At which share of As replaced by Sb does the lattice parameter c of Al4As3P (Cm) reach 6.9000 Å, within 0.0200 Å? Calculations with PET-MAD-S 1.6 in UPET 0.3.1 answer this. The available settings are 0, 33.3, 66.7 and 100 %. No others can be used.

The first run, at 100 %, gives 7.3537 Å. The search started from an extreme setting. That run gave a value that was too high. All remaining settings therefore lie on one side. The next choice was 33.3 %, which gave 7.0569 Å. The last step went the right way but not far enough. So the next run is at 0 %, further on. It gives 6.8901 Å. This meets the target of 6.9000 Å within the tolerance. The search ends after three runs.